### Finding the biaxial strain in its plane that gives WSeS (single layer) a chosen maximum zone-centre phonon frequency without LO shift

This search concerns WSeS (single layer). We want its maximum zone-centre phonon frequency without LO shift to come to 423.6 cm⁻¹, within 0.6 cm⁻¹, by choosing the biaxial strain in its plane. Each setting is calculated with PBEsol in VASP. The runs are limited to -1.6, -0.8, 0, +0.8 and +1.6 %.

The first run is at 0 %. It gives 418.5 cm⁻¹. Too low so far. A single run cannot show the direction. We therefore try +1.6 %, which gives 412.0 cm⁻¹.

By a straight line through the last two points, the target lies at about −1.26 %. We run at −1.6 %, the nearest setting. This gives 424.7 cm⁻¹. One result at −1.6 % and one at 0 % enclose the target. The next setting, −0.8 %, lies between them. It gives 421.6 cm⁻¹. Here the target of 423.6 cm⁻¹ lies between two neighbouring settings, −1.6 % and −0.8 %. Neither of their results is within the tolerance. Of the two, −1.6 % comes closest, at 424.7 cm⁻¹. Interpolating linearly, the target would be met at about −1.32 %.